A search over point defects in crystals that contain sulfur for a given change in volume per atom

Among 11 point defects in crystals that contain sulfur, one is sought with a change in volume per atom of -1.39 %, within 0.20 %. Since each change in volume per atom must be calculated with HSE06 in the unnamed code, the candidates are taken one by one.

The following table gives the distance to the site's neighbours of the candidates, as obtained in earlier calculations.

```
candidate,crystal structure,defect,mean distance to neighbours (Å)
ZnS,P6_3mc,"C-doped, cell of 32 atoms",2.2011
Ta3S5,P1,5% Cl,2.5276
PdS,P4_2/m,"O-doped, cell of 32 atoms",2.1788
MgHgS2,Cm,"Zn-doped, cell of 32 atoms",2.3696
BaAl2Se2S2,Cccm,"As-doped, cell of 28 atoms",2.4501
CuSbS2,Pnma,"Ge-doped, cell of 32 atoms",2.5757
TiS2,I4_1/amd,"Sb-doped, cell of 24 atoms",2.5619
ZnGa2S4,P-42m,"Cd-doped, cell of 28 atoms",2.5103
Ag2HgGeTe3S,Cm,"Cl-doped, cell of 32 atoms",2.9057
Ir3S8,R-3,"N-doped, cell of 33 atoms",2.0255
BaAu2SnS4,C222_1,"Pb-doped, cell of 32 atoms",2.5291
```

Among point defects in crystals that contain sulfur, a larger distance to the site's neighbours has mostly been found together with a larger change in volume per atom in earlier results. The search makes use of this.

The search opens with Ge-doped CuSbS2. Its change in volume per atom is 0.38 %.

The value is above the target, which points to a smaller distance to the site's neighbours. Accordingly, Zn-doped MgHgS2 (distance to the site's neighbours 2.3696 Å) is calculated and gives -0.78 %.

According to a straight line through the last two points, the target lies at a distance to the site's neighbours of about 2.2612 Å. The remaining candidate closest to this is C-doped ZnS (2.2011 Å), giving -1.51 %.

The result falls within the tolerance, and the search among the crystals stops here after three runs.